Selecting a crystal by ionisation energy from a set of films that contain zinc

Which of 12 films that contain zinc has an ionisation energy of 5.18 eV, to within 0.10 eV? We calculate the ionisation energy for one candidate at a time, using PBEsol in the unnamed plane-wave code.

Earlier calculations give the band gap of each candidate, as listed in the table below.

| candidate | crystal structure | film | band gap (eV) |
|---|---|---|---|
| MgZn2N2(11-20) | P-3m1 | 6.6 Å | 0.69 |
| ScZn2Te3H(11-20) | P-6m2 | 5.8 Å | 0.64 |
| Zn2BeTeSe2(11-20) | P3m1 | 9.9 Å | 1.95 |
| ZnMoO4(001) | P2/c | 4.9 Å | 3.24 |
| ZnS(11-20) | P6_3mc | 5.7 Å | 2.69 |
| ZnHgSe2(100) | Pna2_1 | 7.2 Å | 1.06 |
| MgZnSe2(11-20) | R3m | 6.1 Å | 2.27 |
| ZnHg3Te2Se2(010) | Cm | 4.4 Å | 1.41 |
| LaZnPO(100) | P4/nmm | 8.0 Å | 1.24 |
| ZnSiO3(11-20) | R-3 | 4.8 Å | 2.82 |
| TaZn2N3(100) | Cmc2_1 | 14.6 Å | 2.12 |
| Mg2Zn2CdS5(11-20) | R3m | 7.9 Å | 2.47 |

For films that contain zinc, earlier results indicate that band gap and ionisation energy mostly rise together: those with a larger band gap tend to have a higher ionisation energy. We let this steer the search.

We start with ZnSiO3(11-20), for which the calculation gives 6.96 eV.

Since the result is too high, we choose ZnHg3Te2Se2(010), whose band gap of 1.41 eV is smaller. The calculation gives 5.25 eV.

This is the crystal we were looking for, and it took two runs to find it.